Searching crystals that contain iodine for a target effective hole mass

The search is among 13 crystals that contain iodine. The target is an effective hole mass of 0.566 mₑ, within 0.030 mₑ. Calculations are made singly, with PBEsol in SIESTA 5.4.2.

The band gap of each candidate is known from earlier calculations. The values are listed below.

```
candidate      structure  band gap (eV)
K2PtI6            P4/mnc            0.7
Cs3RbI3Cl           R-3m            3.7
K2IBrO6               Cm            1.6
Zn2PI               P3m1            0.9
NaAsPI              P4mm            0.7
NaAg3I4            P-43m            1.9
Cs2Pb2I3Br3         Cmmm            1.3
SnH5CI3N2           Amm2            0.6
Cu4IBr3            P-43m            1.0
Li4H8I2BrClO4         Pm            4.1
RbKI2O8             R-3m            2.6
LiI             wurtzite            4.5
Li4H8I3ClO4           Pm            3.6
```

For crystals that contain iodine, earlier results indicate that band gap and effective hole mass mostly rise together. The candidates are chosen with this in mind.

The first choice is RbKI2O8, with a result of 3.323 mₑ. Too high a value is found. Next comes SnH5CI3N2, whose band gap is smaller, at 0.6 eV. The result is 0.077 mₑ. The last two results are joined by a straight line. It meets the target near a band gap of 0.9 eV. So Zn2PI is taken, at 0.9 eV, and gives 0.243 mₑ. The target is placed at a band gap of about 1.5 eV by a straight line. The nearest candidate left is K2IBrO6, with 1.6 eV. It gives 0.320 mₑ. The value is too low. The next candidate, NaAg3I4, has a larger band gap (1.9 eV). For it, 0.549 mₑ is obtained. The search ends with NaAg3I4. Its result, 0.549 mₑ, meets the target of 0.566 mₑ. The total is five runs.